Calculations with PET-OMAD-S, performed in UPET, are used to locate the share of Pb replaced by Sn at which LaPb3 (Cu3Au type) has a bulk modulus of 53.8 GPa, within 0.7 GPa. Calculations are available only at the following settings: 0, 33.3, 66.7 and 100 %.

The first run, at 100 %, gives 58.5 GPa.

Since the first run already used an extreme setting and its result came out too high, there was no choice about the direction of the next step. That step was 33.3 %, with a result of 48.2 GPa.

Drawing a straight line through the last two points places the target near 70 %. The run is made at 66.7 %, the nearest possible setting, and returns 53.5 GPa.

The value is acceptably close to 53.8 GPa, and no further runs are required.